The task is to find, among 11 point defects in crystals that contain carbon, a crystal with a change in volume per atom of -2.132 %, to within 0.200 %. Each candidate is calculated separately with PBEsol in VASP.

Earlier calculations provide a useful starting point. The table lists the distance to the site's neighbours of every candidate.

| candidate | crystal structure | defect | mean distance to neighbours (Å) |
|---|---|---|---|
| HfNbCN | R3m | Bi-doped, cell of 28 atoms | 2.378 |
| MoC | WC type | 25% Fe | 2.128 |
| Si4SnC5 | P3m1 | Al-doped, cell of 40 atoms | 2.000 |
| CaC2 | C2/c | 6.25% N | 1.194 |
| ZrWC2 | P-6m2 | 25% Hf | 2.343 |
| TiSiC2 | P3m1 | As-doped, cell of 48 atoms | 2.345 |
| TiTa3C4 | C2/m | 6.25% S | 2.417 |
| VAlC2 | R3m | Pb-doped, cell of 28 atoms | 2.224 |
| Si6GeC5 | R3 | As-doped, cell of 48 atoms | 2.259 |
| Hf2Ta3C5 | R-3m | 6.67% O | 2.357 |
| SnGeSiC | R3m | As-doped, cell of 28 atoms | 2.142 |

Earlier results for point defects in crystals that contain carbon show that those with a larger distance to the site's neighbours mostly have a larger change in volume per atom. We use this to guide the choice.

The search opens with TiTa3C4 with 6.25% S, whose change in volume per atom turns out to be 2.806 %.

The value is above the target. We therefore choose Al-doped Si4SnC5, which has a smaller distance to the site's neighbours of 2.000 Å, and obtain 0.458 %.

That is too high, so next we pick a crystal with a smaller distance to the site's neighbours: CaC2 with 6.25% N, at 1.194 Å. It gives -2.090 %.

This is within the tolerance of the target, so this crystal is the one we were looking for.